**Density of Sc2AlGaO6 (R3) as a function of biaxial strain in the (0001) plane**

At which biaxial strain in the (0001) plane does Sc2AlGaO6 (R3) reach a density of 4.523 g/cm³, within 0.009 g/cm³? This is determined by calculations with SevenNet-l3i5 in SevenNet 0.13.0. The data set contains runs at -1.2, 0, +1.2 and +2.4 % and at no other settings.

A first calculation at 0 % gives 4.461 g/cm³. Value so far: too low. Physically, stretching a crystal usually lowers its density. The search therefore moves to -1.2 %, with the result 4.524 g/cm³.

That lies within the tolerance, so no further runs are made. The interpolated setting for exactly 4.523 g/cm³ is about -1.18 %.